For GeSe (Pnma), we look for the number of layers at which the minimum direct gap equals 1.16 eV within a tolerance of 0.01 eV. The answer is found by running r2SCAN+rVV10 calculations in VASP at several settings. The geometries come from an earlier relaxation with rev-vdW-DF2 and were kept as they were for the present calculations. Because runs are possible only at 1, 2, 3 and 4 layers, any setting outside this list lies beyond what the data set can address.

The initial run is made at 4 layers and gives 1.08 eV. The search began at one end of the settings, where the result turned out too low. Only one direction was left open after that, and the following run, at 3 layers, gave 1.11 eV.

Moving in the same direction as before, since the previous step fell short, the next run at 1 layer yields 1.26 eV. Since the target falls between the values obtained at 1 layer and 3 layers, a run is made at 2 layers, which lies between those settings. It gives 1.16 eV. This meets the target of 1.16 eV within the tolerance, and the search stopped after four runs in total.

The runs described above are summarised in the table that follows, listed in the order in which they were run.

| layers | minimum direct gap (eV) |
|---|---|
| 4 | 1.08 |
| 3 | 1.11 |
| 1 | 1.26 |
| 2 | 1.16 |